**What strain along [001] under uniaxial stress brings the longitudinal speed of sound of BN (zinc blende) to a target value**

Here the goal is a longitudinal speed of sound of 15.84 km/s for BN (zinc blende), within 0.02 km/s, and the setting to vary is strain along [001] under uniaxial stress. All runs use PBEsol in Quantum ESPRESSO. Runs were only possible at 0, +1.2, +2.4 and +3.6 %, so the answer is limited to those points.

First try: 0 %, which gives 16.04 km/s.

With the first run at the end of the range already too high, the search could only move one way. Running +2.4 % gave 15.83 km/s. That is within tolerance of the target, so the search stops here.